Using the unnamed code at the HSE06 level, we search for the pressure that brings the minimum direct gap of LaBO3 (Pnma) to 6.91 eV within 0.01 eV. Geometry relaxation had been carried out with PBEsol before these calculations. We considered exclusively the values 0, 1.5, 3 and 6 GPa.

A first calculation at 0 GPa returns 6.82 eV. Here the first setting, taken from one end of the range, gave too low a result. Consequently, the search moves to 1.5 GPa, which gives 6.87 eV. From a straight line through the two latest results, the target lies near 2.7 GPa. We use 3 GPa, the closest setting, and obtain 6.91 eV. This value is within the tolerance, and the search stops here after three runs.